The question is at which strain along [0001] under uniaxial stress the mean nearest-neighbour distance of Hf2Ti2C3N (R-3m) reaches 2.1981 Å, within 0.0010 Å. Calculations with PET-OMAD-S in UPET answer it. Runs are possible only at the following settings: -3, -1.5, 0, +1.5 and +3 %.

The search starts at 0 %. The result is 2.2056 Å. Status: the value is too high. Known relation: stretching a crystal usually moves its atoms apart. Next setting: -3 %. Result: 2.1949 Å.

A linear estimate from the last two runs gives about -2.1 %. The closest setting available is -1.5 %. The run there gives 2.1999 Å. The settings -3 % and -1.5 % are neighbours in the range. The target of 2.1981 Å lies between their results. Neither result is within the tolerance. The closer one is -1.5 %, with 2.1999 Å. A straight line between the two results reaches the target at about -2.0 %.

The following table gives every run described so far. The rows follow the order in which the runs were made.

| strain (%) | mean nearest-neighbour distance (Å) |
|---|---|
| 0 | 2.2056 |
| -3 | 2.1949 |
| -1.5 | 2.1999 |